I search 14 aluminium vacancies for a defect formation energy of 8.37 eV, allowing 0.30 eV. One candidate at a time, I compute the defect formation energy with PBE in VASP 6.6.1.

Earlier calculations give the outward shift of the neighbours of each candidate, as listed below.

```
candidate   crystal structure                                                                  defect  mean outward shift of neighbours (Å)
AlCu                      P-1                    Al vacancy (next to 6 Al and 6 Cu), cell of 29 atoms                                 -0.06
Al8Cu3Rh                   C2                              Al vacancy (site 4 of 4), cell of 35 atoms                                 -0.02
SrAl4                  I4/mmm                              Al vacancy (4-fold site), cell of 24 atoms                                 -0.26
AlBN2                   P-4m2                                            Al vacancy, cell of 31 atoms                                  0.04
Al4CuIrRu2               Pmmm                    Al vacancy (next to 4 Cu and 4 Ru), cell of 31 atoms                                 -0.09
AlGa2N3                  P3m1                                            Al vacancy, cell of 23 atoms                                  0.26
Al5GaAs6                 Pmm2                              Al vacancy (site 1 of 3), cell of 23 atoms                                  0.25
AlGaIn2N4                  Cm                                            Al vacancy, cell of 31 atoms                                  0.36
ZnAl6                    R-3m                              Al vacancy (site 1 of 3), cell of 27 atoms                                 -0.04
Hf2AlW2C3               P-3m1                                            Al vacancy, cell of 47 atoms                                  0.02
YAlIn2N4                 P3m1  Al vacancy, +1.5% biaxial strain in the (0001) plane, cell of 31 atoms                                  0.19
Ti4Al7Pt                 Pmmm                              Al vacancy (site 2 of 5), cell of 23 atoms                                 -0.01
Al8AsP7                   R3m                              Al vacancy (site 5 of 8), cell of 47 atoms                                 -0.01
GaAlAs2                    Cm                              Al vacancy (site 2 of 3), cell of 23 atoms                                 -0.11
```

In earlier results for aluminium vacancies, the defect formation energy is mostly higher when the outward shift of the neighbours is larger. This tells me which candidate to try.

For the Al vacancy in Al5GaAs6, my first candidate, I obtain 3.34 eV. To bring the value up I need a larger outward shift of the neighbours, so I calculate the Al vacancy in AlGaIn2N4 (0.36 Å) and find 8.34 eV. This crystal is the answer, and I need no further candidates.